Among 17 crystals of four elements, which one has a maximum zone-centre phonon frequency without LO shift of 429.1 cm⁻¹, to within 30.0 cm⁻¹? Candidates are calculated one after the other with SevenNet-0+D3(BJ) in SevenNet. Earlier calculations provide the volume per atom for every candidate, as summarised in the following table.

| candidate | structure | volume per atom (Å³) |
|---|---|---|
| SrHf2PbO6 | Imm2 | 13.79 |
| KLiNb2O6 | R3 | 12.63 |
| MgCdSn2O6 | R3 | 12.31 |
| GaInTeSe | R3m | 29.32 |
| Mg4TeSeS2 | P3m1 | 25.59 |
| ZnBeCdTe3 | P3m1 | 27.89 |
| GaInBi2O6 | P-6m2 | 14.55 |
| TaPbSbO6 | F-43m | 13.89 |
| Cd2HgSeS2 | Imm2 | 26.64 |
| BaSc2ZrO6 | P4/mmm | 12.99 |
| Al2Ga2InP5 | Imm2 | 21.14 |
| Ba2ZrTiO6 | Fm-3m | 13.94 |
| MgCd2HgTe4 | Pm | 34.45 |
| MgZnIn4O8 | F-43m | 13.01 |
| Sc2ZrHfO7 | Cmc2_1 | 12.90 |
| CaCdH4O4 | P2/m | 10.32 |
| LaScAl2O6 | I-42m | 10.18 |

In earlier results for crystals of four elements, those with a larger volume per atom have mostly shown a lower maximum zone-centre phonon frequency without LO shift. The search makes use of this relation when selecting candidates.

1. The first candidate is Sc2ZrHfO7, whose maximum zone-centre phonon frequency without LO shift comes out as 816.0 cm⁻¹.
2. The target has been exceeded, which calls for a larger volume per atom. The next candidate is GaInBi2O6, with 14.55 Å³, and the result is 609.1 cm⁻¹.
3. As the result is too high, a candidate with a larger volume per atom is taken next. For Al2Ga2InP5 (21.14 Å³), the calculation gives 412.1 cm⁻¹.

This crystal is therefore the one sought, and the search ends after three runs.